This search determines the biaxial strain in the (001) plane that brings the volume per atom of Cr3Si (Pm-3n) to 11.333 Å³ (tolerance 0.020 Å³). Each run is an AM05 calculation in VASP. Runs are available only at 0, +1, +2 and +3 %.

We begin at +3 % and obtain 11.502 Å³.
The current value is too high, and stretching a crystal usually gives it more volume. This points to +1 % as the next setting. It gives 11.181 Å³.
A linear estimate from the last two runs puts the target near +1.9 %. The closest setting available is +2 %, and it yields 11.340 Å³.
The result matches the target of 11.333 Å³ within the tolerance, so the search stops after three runs.